We have 13 crystals of space group Cm and want one with a minimum direct gap of 5.490 eV, within 0.200 eV. The minimum direct gap is calculated for one candidate at a time, with G0W0@PBE using VASP. Before these calculations, the structures had been relaxed with another method, r2SCAN.

We start from the mean atomic mass, which is known for all candidates. It is listed here:

| candidate | mean atomic mass (u) |
|---|---|
| AlGaB2N4 | 21.8 |
| KPH2SO3 | 19.0 |
| Al2InSb2As | 81.2 |
| KPTeH2O3 | 31.0 |
| AlGaIn2P4 | 56.3 |
| KPH2SeO3 | 24.9 |
| Ge2TeS | 76.2 |
| MgSnS3 | 47.8 |
| MgZn3O4 | 35.6 |
| SiC | 20.0 |
| Y2SiGeO7 | 35.5 |
| AlGaIn4N6 | 53.3 |
| YScGa4N6 | 41.4 |

Among crystals of space group Cm, earlier results show a general pattern: where the mean atomic mass is higher, the minimum direct gap is mostly smaller. This helps guide the search.

1. The first candidate is MgSnS3, with a minimum direct gap of 1.723 eV.
2. Below the target: a lower mean atomic mass is needed, and KPH2SO3, at 19.0 u, gives 7.449 eV.
3. A straight line through the last two results puts the target at a mean atomic mass of about 28.9 u. Of the remaining candidates, KPTeH2O3 comes nearest, with 31.0 u, and gives 5.447 eV.

With this result the search ends: this crystal is the one that was looked for.